The question is at which share of Cl replaced by H the transverse speed of sound of LiCl (rock salt) reaches 3.63 km/s, within 0.10 km/s. Calculations with PET-OMAD-S in UPET answer it. Values can be obtained at 0, 25, 75 and 100 %, but not in between.

The first run, at 0 %, gives 3.28 km/s.
The opening run used the extreme setting at one end. Its result was too low. So the search moves inward to 25 %. This gives 3.58 km/s.
This meets the target of 3.63 km/s within the tolerance. The search is complete.